We search 12 crystals that contain hafnium for an elastic constant C33 of 300 GPa, within 10 GPa, calculating one candidate after another with PET-OMat-S in UPET. Here is the volume per atom of each candidate, as found in earlier calculations.

| candidate | structure | volume per atom (Å³) |
|---|---|---|
| HfNbN2 | P-3m1 | 11.28 |
| HfFeO3 | R-3 | 12.11 |
| ZrHfGe2O8 | P422 | 10.50 |
| HfVRu2O8 | P-4m2 | 12.58 |
| HfMoN2 | P3m1 | 11.08 |
| Hf2SiGeSe2 | P-4m2 | 18.63 |
| Hf4Ti3C3N4 | I4mm | 11.27 |
| HfCrSiC | R3m | 13.26 |
| HfSiN2 | P-6m2 | 10.24 |
| HfTi2N3 | I4/mmm | 10.44 |
| HfNbAlN3 | P3m1 | 10.52 |
| Sr3HfMn2O9 | P4/mmm | 12.64 |

The choice follows a trend seen for crystals that contain hafnium. Earlier results show that a larger volume per atom mostly comes with a lower elastic constant C33. The first calculation, for HfNbN2, gives an elastic constant C33 of 525 GPa. Since that is too high, we choose HfCrSiC, with a larger volume per atom of 13.26 Å³, and obtain 274 GPa. The linear estimate from the last two results is a volume per atom of about 13.05 Å³. Of those left, Sr3HfMn2O9 is nearest at 12.64 Å³: 294 GPa. That matches the target 300 GPa within the tolerance, so this is the crystal we wanted.